Search over thickness of a film with (110) faces for a set electron affinity in AlN (rock salt)

The aim is to find the thickness of a film with (110) faces at which the electron affinity of AlN (rock salt) reaches 3.428 eV, to within 0.060 eV. Calculations with PBE in CP2K 2026.2 are used for this. All structures were relaxed with PBEsol before these calculations. Calculations are restricted to 4.3, 10, 15.7 and 21.5 Å, with no values in between.

The first run, at 15.7 Å, gives 3.264 eV.

This lies below the target, and one point gives no direction. A second run at 10 Å returns 3.410 eV.

The result is close enough to the target, and no further runs are needed.